For Co3S4 (Fd-3m), the share of Co replaced by Cu is varied until the mean nearest-neighbour distance reaches 2.13 Å within 0.01 Å. All runs use PBEsol in VASP. Only the settings 0, 33.3, 66.7, 83.3 and 100 % are supported for runs.

Starting at 66.7 %, the run returns 2.23 Å. Too high, but a single run cannot show which way to move. The second run, at 100 %, yields 2.25 Å.

The last step went the wrong way. The next run is at 0 %, on the other side, and gives 2.13 Å. That lies within the tolerance, which ends the search.